This search looked for the strain along [100] under uniaxial stress that brought the transverse strain of CdPb5Te6 (C2/m) to 0.34 %, with a tolerance of 0.07 %, using PET-MAD-S 1.6 in UPET. The workflow allowed runs at -2, -1, +1 and +2 % and at no other settings.

Starting at +1 %, the calculated value was -0.34 %.

Because a crystal that is stretched in one direction usually shrinks across it, a result that was too low indicated which side to search next. The workflow ran -2 % and obtained 0.69 %.

From the last two runs, a linear estimate placed the target near -1.0 %. The nearest available setting, -1 %, gave 0.34 %.

This met the tolerance, and no further runs were needed. In total, three runs were made.